# A crystal with a prescribed volume per atom from among crystals that contain indium

Among 11 crystals that contain indium, I looked for one with a volume per atom of 15.078 Å³ within 0.500 Å³, calculating the volume per atom with PET-OMat-S in UPET 0.3.1 for one candidate at a time.

The table below gives the known mean atomic mass of every candidate.

| candidate | structure | mean atomic mass (u) |
|---|---|---|
| AlIn2N3 | Cmc2_1 | 49.8 |
| GaIn2Cu3O6 | C2/m | 48.8 |
| Ga5InN6 | R3 | 45.6 |
| Al2In5N7 | C2 | 51.9 |
| In3NiCu | P3m1 | 93.3 |
| Al2Ga7InAs10 | Pm | 70.3 |
| InTlSbN | P3m1 | 113.7 |
| InAuO2 | P6_3/mmc | 85.9 |
| In4NiCu7 | P-3m1 | 80.2 |
| AlIn5As6 | P3m1 | 87.6 |
| YAlInN3 | P4mm | 45.5 |

Within crystals that contain indium, earlier calculations show that the volume per atom mostly rises together with the mean atomic mass, such that a higher mean atomic mass means a larger volume per atom. The search followed this trend.

1. The first candidate was AlIn2N3, for which I obtained a volume per atom of 13.982 Å³.
2. This is too low, so I turned to a crystal with a higher mean atomic mass: Al2In5N7, whose mean atomic mass is 51.9 u. It gave 14.300 Å³.
3. Since the result is below the target, the next candidate was In4NiCu7, with a higher mean atomic mass of 80.2 u. This gave 14.967 Å³.

This matches the target of 15.078 Å³ within the tolerance, so the search ended here after three runs.